For SnO2 (rutile), which thickness of a film with (100) faces gives a minimum direct gap of 1.704 eV, to within 0.030 eV? Calculations with PBE, run in GPAW 26.7.0, will tell us. Calculations are possible at 4.8, 7.2, 9.7 and 12.1 Å, but not at any setting in between.

The first run, at 4.8 Å, gives 1.912 eV.

At the extreme setting the value is too high. With no setting further out to try, the search has to continue on the opposite side, and 7.2 Å is the next candidate. Its result is 1.685 eV.

This is within the tolerance, so the search stops here.